**A survey of point defects in crystals that contain silicon for a chosen substitution energy**

The aim is to identify one of 13 point defects in crystals that contain silicon with a substitution energy of 1.079 eV, accurate to 0.200 eV, and PBEsol calculations in Quantum ESPRESSO 7.5 are carried out candidate by candidate.

The change in volume per atom of each candidate is known from earlier calculations and is listed in the following table.

```
candidate   crystal structure                                                             defect  change in volume (%)
PdPtSi                  I-4m2  Au-doped, +3% biaxial strain in the (001) plane, cell of 24 atoms                  0.21
SiGeSn2O8                Cmmm                                         In-doped, cell of 48 atoms                  2.14
RuSi                    P2_13                                         Ga-doped, cell of 32 atoms                  0.50
SnSiO4                   Cmmm                                          N-doped, cell of 24 atoms                  1.00
La2MnCoSi2              P-4m2                                          Y-doped, cell of 24 atoms                 -1.33
SiSn3O8                  Cmmm                                          F-doped, cell of 24 atoms                  3.30
CoSi2                fluorite                                         Au-doped, cell of 24 atoms                  4.08
Si5GeN8                    Pm                                         In-doped, cell of 28 atoms                  4.99
WSi2                   I4/mmm                                          V-doped, cell of 27 atoms                 -0.66
Ca3SiO5                   R3m                                          N-doped, cell of 27 atoms                  0.68
Hf2ZnCuSi4              P-4m2                                         Cd-doped, cell of 32 atoms                  1.45
Li2MgSi                 P-43m                                         Pt-doped, cell of 32 atoms                 -1.87
Ba2SiTe4               P2_1/m                                         La-doped, cell of 28 atoms                 -2.35
```

Among point defects in crystals that contain silicon, earlier results indicate that a larger change in volume per atom mostly goes together with a higher substitution energy, which served as a guide in selecting the next candidate. The first candidate is La-doped Ba2SiTe4, whose substitution energy comes out as 0.824 eV. Because the last value is too low, Pt-doped Li2MgSi is chosen next for its larger change in volume per atom of -1.87 %, yielding -0.902 eV. That Pt-doped Li2MgSi moves the result away from the target shows the limits of the rule of thumb, since the change in volume per atom is not all that counts. As the result falls short of the target, the search turns to a crystal with a larger change in volume per atom, namely Au-doped PdPtSi (0.21 %), and obtains 1.069 eV. The crystal thus satisfies the requirement, and the search concluded after three runs.